Setting the lattice parameter c of Ti2N (I4_1/amd) by varying the share of Ti replaced by V

The aim here is to find the share of Ti replaced by V at which the lattice parameter c of Ti2N (I4_1/amd) comes to 8.685 Å, within 0.010 Å. Each step is a PBEsol calculation run in the unnamed code. Calculations are available only at 0, 5, 12.5 and 25 %, so the answer has to be one of these settings.

Starting at 5 %, we find 8.735 Å. The value is above the target. With only one point we cannot tell the direction, so we try 12.5 % as well, which gives 8.681 Å. With 8.681 Å at 12.5 %, the target of 8.685 Å is met, after two runs. Interpolation between the calculated points puts the setting for exactly 8.685 Å at about 11.94 %.